The biaxial strain in the (0001) plane is varied until the volume per atom of WS2 (R3m) comes to 15.9 Å³, within 0.1 Å³. The runs use PBEsol+D3(BJ) in the unnamed plane-wave code. The available settings are -2.25, -1.5, -0.75 and 0 %, and no others can be run.

Starting at 0 %, the calculation gives 16.4 Å³.

So far the result is too high. It is known that stretching a crystal usually gives it more volume. This points to -0.75 % as the next setting, which gives 16.2 Å³.

That step went the right way, though not far enough. A run at -2.25 %, further in the same direction, gives 15.9 Å³.

That meets the target within the tolerance, so the search finishes with three runs.